The question was which of these 13 crystals that contain indium has a band gap of 1.52 eV, give or take 0.06 eV. I ran the candidates one by one with PBEsol in Quantum ESPRESSO.

These are the formation energies from earlier calculations, one per candidate.

| candidate | formation energy (eV/atom) |
|---|---|
| SrMg2In (P4/mmm) | -0.106 |
| YInN2 (Cmmm) | -0.869 |
| In2Bi (P-6m2) | 0.019 |
| Zn2AlGa2InO8 (Pm) | -1.919 |
| Al3InAs3N (Cm) | -0.448 |
| Al6InAs2N5 (Imm2) | -0.788 |
| In5BP6 (Cm) | -0.123 |
| MnInO3 (P6_3/mmc) | -1.684 |
| AlInB6N8 (Cm) | -0.817 |
| Al5In3As8 (P3m1) | -0.317 |
| Ga5InSb5N (Pmm2) | 0.058 |
| Ga2In3SbAs4 (Imm2) | -0.181 |
| Al4InAs2P3 (Imm2) | -0.443 |

I chose by formation energy. In earlier results for crystals that contain indium, crystals with a higher formation energy mostly have a smaller band gap. First up was YInN2. The result was 0.80 eV. That falls short. A crystal with a lower formation energy should help, so I ran MnInO3, whose formation energy is -1.684 eV/atom. It gave 0.00 eV. MnInO3 went the wrong way, despite the rule of thumb. Formation energy clearly isn't the whole story. The search continued. To bring the value up, we move to Zn2AlGa2InO8, which has a lower formation energy (-1.919 eV/atom). Its result is 1.49 eV. That matches 1.52 eV within the tolerance. This is the one. It took three runs.